**Matching a desired effective electron mass within a set of crystals that contain germanium**

We want to find, among 14 crystals that contain germanium, one whose effective electron mass is 1.269 mₑ to within 0.020 mₑ. Each candidate is calculated in turn with PBE+U in SIESTA. These calculations start from structures previously relaxed with PBE. We begin from the minimum direct gap of each candidate, known from earlier calculations and shown in the table below.

```
candidate	structure	minimum direct gap (eV)
TiGe2O6	C2	4.025
Zn2GeSnO6	R3	1.793
GeSnO4	Pmn2_1	0.430
HfTi2GeO8	Imm2	1.708
ZrGeO4	Pmn2_1	1.593
GeSnO3	Amm2	1.927
HfGeSn2O8	Imm2	1.265
GeO2	C222_1	3.330
TiZn2GeO6	R3	3.080
Zr2HfGeO8	Imm2	1.961
MgGeSn2O6	R3	2.100
ZrHfGe2O8	I-4m2	4.019
SiGeO4	Pmn2_1	2.338
SiGeN2O	P2_1	3.682
```

Earlier results for crystals that contain germanium show that those with a larger minimum direct gap mostly have a larger effective electron mass. This guides the choice of the next candidate. The search opens with ZrHfGe2O8, whose effective electron mass is 0.497 mₑ. Since the result is too low, we move to TiGe2O6, whose minimum direct gap of 4.025 eV is larger. Its result is 1.270 mₑ. It matches the target of 1.269 mₑ, and the search stops with this crystal.